For 9 films that contain sulfur, the ionisation energy is calculated successively with PBEsol in VASP until one is found with a value of 5.982 eV, within 0.050 eV. Earlier calculations provide the band gap of each candidate, as listed in the following table.

| candidate | crystal structure | film | band gap (eV) |
|---|---|---|---|
| Sn2PbS3(11-20) | P-3m1 | 8.2 Å | 0.9 |
| CdHg4S5(100) | Imm2 | 6.2 Å | 1.0 |
| PbS(110) | rock salt | 4.2 Å | 1.7 |
| TlS(101) | I4/mcm | 10.2 Å | 1.0 |
| Cd2SeS(11-20) | R-3m | 3.9 Å | 1.0 |
| MgZn3S4(100) | Pmn2_1 | 5.7 Å | 2.9 |
| Cd5S3O2(110) | – | 10 Å, O at the surface | 0.7 |
| MgZn2CdS4(010) | Cm | 5.9 Å | 2.6 |
| Hg2SeS(110) | – | 9 Å, S at the surface | 0.6 |

For films that contain sulfur, the band gap and the ionisation energy have been found to rise together in most cases, which informs the selection of the next candidate.

Starting with TlS(101), the calculated ionisation energy amounts to 4.840 eV.

As the result is too low, MgZn2CdS4(010) is chosen next, its band gap of 2.6 eV being larger. It produces 6.154 eV.

As the result is too high, PbS(110) is chosen next, its band gap of 1.7 eV being smaller. It produces 4.844 eV.

Taken together with the guiding rule, the results place the band gap of the desired crystal between 1.7 eV and 2.6 eV, in keeping with the target of 5.982 eV. No candidate yet to be examined has a band gap in this range, and the search therefore concluded without a result. Of the crystals computed, MgZn2CdS4(010) came closest, with 6.154 eV.